**Reaching a set volume per atom in HfTiS4 (I-4m2) by varying the biaxial strain in the (100) plane**

I looked for the biaxial strain in the (100) plane at which the volume per atom of HfTiS4 (I-4m2) hits 21.95 Å³ (tolerance 0.03 Å³), using r2SCAN in GPAW 26.7.0. Runs are only available at 0, +0.5, +1 and +1.5 %.

Starting at +1.5 %: 22.47 Å³. The value is too high, and since stretching a crystal usually gives it more volume, the next run uses +1 %. It gives 22.30 Å³. A linear estimate from the last two runs points to about -0.03 %, so I ran the nearest setting, 0 %: 21.96 Å³. This is within the tolerance, and the search is done.